A target longitudinal speed of sound among crystals that contain zirconium

We search 10 crystals that contain zirconium for a longitudinal speed of sound of 6.3 km/s, within 0.1 km/s, calculating one candidate after another with PET-OMat-S in UPET.

Listed below is the known mean atomic mass for each of the candidates.

| candidate | structure | mean atomic mass (u) |
|---|---|---|
| ZrTaCo4Si4 | Cmmm | 62.0 |
| Zr3WO8 | P-4m2 | 48.8 |
| ZrHfTi3MoN6 | Cm | 49.4 |
| ZrPtGe | half-Heusler | 119.6 |
| ZrIrSi2 | Pmn2_1 | 84.9 |
| Sc5ZrN6 | C2/m | 33.3 |
| Zr3HfO8 | Immm | 48.3 |
| CaZrAl8 | C2/m | 34.7 |
| ZrNbSiGe | Pmm2 | 71.2 |
| ZrMoH | Amm2 | 62.7 |

Earlier results for crystals that contain zirconium show that those with a higher mean atomic mass mostly have a lower longitudinal speed of sound. We use this to choose the next candidate. The first candidate is Zr3WO8, and its longitudinal speed of sound comes out as 6.6 km/s. Since that is too high, we choose ZrHfTi3MoN6, with a higher mean atomic mass of 49.4 u, and obtain 7.4 km/s. Against the rule of thumb, ZrHfTi3MoN6 landed further from the target. The mean atomic mass clearly is not the whole story, so we keep going. Since that is too high, we choose ZrMoH, with a higher mean atomic mass of 62.7 u, and obtain 5.4 km/s. Drawing a line through the last two points, the target sits near a mean atomic mass of 56.7 u. ZrTaCo4Si4 comes closest with 62.0 u and gives 6.3 km/s. The search stops with this crystal, since it is the one we were looking for.